**Searching among crystals that contain cadmium for a chosen transverse speed of sound**

Out of 12 crystals that contain cadmium, one is sought whose transverse speed of sound equals 2.68 km/s within 0.04 km/s. The transverse speed of sound is computed candidate by candidate with Stillinger-Weber in LAMMPS.

Previous calculations have determined the mean nearest-neighbour distance of all candidates. The table gives these results.

```json
[
  {"candidate": "Zn3Cd5Te8 (Cm)", "mean nearest-neighbour distance (Å)": 2.70},
  {"candidate": "CdHg6Te4Se3 (R3m)", "mean nearest-neighbour distance (Å)": 2.70},
  {"candidate": "Cd2TeS (Pmn2_1)", "mean nearest-neighbour distance (Å)": 2.59},
  {"candidate": "Cd2Hg2SeS3 (Pmm2)", "mean nearest-neighbour distance (Å)": 2.54},
  {"candidate": "Zn3Cd3Se5S (P3m1)", "mean nearest-neighbour distance (Å)": 2.48},
  {"candidate": "Cd3HgSeS3 (P3m1)", "mean nearest-neighbour distance (Å)": 2.54},
  {"candidate": "CdZnS2 (Pmc2_1)", "mean nearest-neighbour distance (Å)": 2.39},
  {"candidate": "Cd4HgTe5 (I-4)", "mean nearest-neighbour distance (Å)": 2.80},
  {"candidate": "Zn6CdTe4Se3 (R3m)", "mean nearest-neighbour distance (Å)": 2.55},
  {"candidate": "Zn4Cd2Se3S3 (Cm)", "mean nearest-neighbour distance (Å)": 2.42},
  {"candidate": "CdHg2Te2S (P3m1)", "mean nearest-neighbour distance (Å)": 2.66},
  {"candidate": "Cd3HgTe3Se (Cm)", "mean nearest-neighbour distance (Å)": 2.72}
]
```

For crystals that contain cadmium, the transverse speed of sound has mostly decreased as the mean nearest-neighbour distance increased in earlier results. The choice of the next candidate follows this pattern.

The search starts with Zn3Cd3Se5S, which gives 2.45 km/s. The result is below the target. Moving to a smaller mean nearest-neighbour distance leads to Zn4Cd2Se3S3, whose mean nearest-neighbour distance is 2.42 Å. The calculation gives 2.66 km/s. With this result the sought crystal is found. The search is complete.